## A target elastic constant C33 among crystals that contain selenium

This section searches 11 crystals that contain selenium for an elastic constant C33 of 69.06 GPa, with a tolerance of 2.00 GPa. Each candidate is calculated in turn with PBE+D3(BJ) using GPAW.

Earlier calculations give the volume per atom of each candidate, listed in the following table.

```
candidate	structure	volume per atom (Å³)
Ga3InSe3S	P3m1	24.86
PtTeSe	P3m1	21.67
Li2Be2SeC	P4mm	10.70
Hf2SeS3	P3m1	22.21
ReSeS	P-3m1	17.87
Ga4Te3Se	P3m1	28.60
SiSeS	P3m1	19.32
WTeSe	P-6m2	21.84
Hf3Se5S	P3m1	23.74
Ga3InSe2S2	P3m1	24.28
In4Te2SeS	P3m1	31.03
```

Within crystals that contain selenium, earlier results link a larger volume per atom to a smaller value of elastic constant C33 in most cases. The candidates are chosen accordingly. First, Ga4Te3Se is calculated, giving an elastic constant C33 of 37.43 GPa. To raise the value, the next candidate is Ga3InSe2S2, with a smaller volume per atom of 24.28 Å³. Its result is 39.02 GPa. Because the result is too low, SiSeS is calculated next. Its volume per atom of 19.32 Å³ is smaller, and it yields 37.76 GPa. The result for SiSeS moved away from the target, against the rule of thumb, so the volume per atom does not account for everything. The search continues. Because the result is too low, ReSeS is calculated next. Its volume per atom of 17.87 Å³ is smaller, and it yields 69.40 GPa. This crystal fulfils the condition, which concludes the search.